The task is to find a biaxial strain in the (001) plane for CsF (rock salt). At that biaxial strain in the (001) plane, the minimum direct gap should be 5.56 eV, within 0.02 eV. Calculations with PBEsol in VASP answer this. The settings at which a calculation may be performed are restricted to 0, +1.5, +3 and +4.5 %.

The search begins at 0 %. There the value is 5.61 eV.

The first run used a setting at one end of the range. Its result was too high. Only settings on one side remain. The next run uses +3 %. It gives 5.43 eV.

A straight line through the last two runs reaches the target at about +0.8 %. The nearest available setting is +1.5 %. It gives 5.55 eV.

This is within the tolerance. The search ends here.

The next table gathers the runs. Each row is one run, in the order it was made.

| strain (%) | minimum direct gap (eV) |
|---|---|
| 0 | 5.61 |
| 3 | 5.43 |
| 1.5 | 5.55 |